Of 12 crystals of space group Pmm2, one is sought whose formation energy is -0.56 eV/atom, within 0.06 eV/atom. Runs use PBEsol in VASP, one candidate after another.

The table lists the mean nearest-neighbour distance for each candidate, taken from earlier calculations.

```
candidate	mean nearest-neighbour distance (Å)
ScCuTeO	2.1803
PdIrSi2	2.4439
HfTa2MoC4	2.2109
Cu3Ag3SnBi	2.7013
GeSnPb3C3	2.3140
HfTi3C2N2	2.1394
ScNbGa2	2.8117
Cu6GeSn	2.5783
Nb4Zn3Ga6Si3	2.6072
TaNbC2	2.2534
TiTlSeO	2.3027
Sc2GaInN4	2.1922
```

Earlier results suggest a rule for crystals of space group Pmm2. Those with a larger mean nearest-neighbour distance mostly show a higher formation energy, and the next candidate is picked accordingly. For Nb4Zn3Ga6Si3, the first candidate, the formation energy is -0.32 eV/atom. Too high. The next candidate should have a smaller mean nearest-neighbour distance, so Cu6GeSn (2.5783 Å) is tried. It gives -0.02 eV/atom. Against the rule of thumb, Cu6GeSn ends up further from the target. Clearly mean nearest-neighbour distance is not the only factor. The search goes on. Since the value is too high, PdIrSi2 is chosen for its smaller mean nearest-neighbour distance of 2.4439 Å. Its result is -0.60 eV/atom. This is the crystal in question, and the search ends.